Question: at which pressure does the minimum direct gap of BP (zinc blende) reach 4.37 eV, within 0.01 eV? Calculations with HSE06@PBE in GPAW are used to answer it. All geometries come from an earlier relaxation with PBEsol. Runs are available only at 0, 5, 10 and 20 GPa.

Run 1 was made at 20 GPa and gave 4.51 eV. Too high at the extreme setting means every candidate left lies on one side of it. The next run uses 10 GPa and returns 4.42 eV. The next setting comes from a straight line through the last two runs, which hits the target at roughly 4.4 GPa. Nearest available is 5 GPa, with 4.37 eV. This lies within tolerance of the target of 4.37 eV, and the search ends after three runs.